**Finding the pressure that gives PtS (P4_2/mmc) a chosen minimum direct gap**

The aim here is to find the pressure at which the minimum direct gap of PtS (P4_2/mmc) reaches 0.380 eV, to within 0.008 eV. This was done with calculations using PBEsol in SIESTA. For this part of the report, the only settings that could be modelled were 0, 3, 6 and 12 GPa.

Starting at 0 GPa gives a value of 0.284 eV. The first run used the setting at one end of the available range, and the value it gave was too low. This meant that only the settings on one side of it were left to try, so the next run used 6 GPa, which gave 0.384 eV. Since this is within the tolerance, the search stopped at this point, having taken two runs. An interpolation between the runs suggests that exactly 0.380 eV corresponds to about 5.76 GPa.